**Finding the biaxial strain in the (001) plane that gives NbWSi2Ge2 (Cm) a chosen density**

At what biaxial strain in the (001) plane does the density of NbWSi2Ge2 (Cm) come to 9.15 g/cm³, within 0.02 g/cm³? Calculations with PBEsol in VASP 6.6.1 answer this. The available settings are limited to -2, -1, 0, +1 and +2 %.

Starting at 0 %, the result is 9.04 g/cm³. Our current value is too low, and stretching a crystal usually lowers its density. The search therefore moves to -1 %, which gives 9.16 g/cm³. The result falls within the tolerance, so the search is finished after two runs. An interpolation between the runs puts exactly 9.15 g/cm³ at about -0.92 %.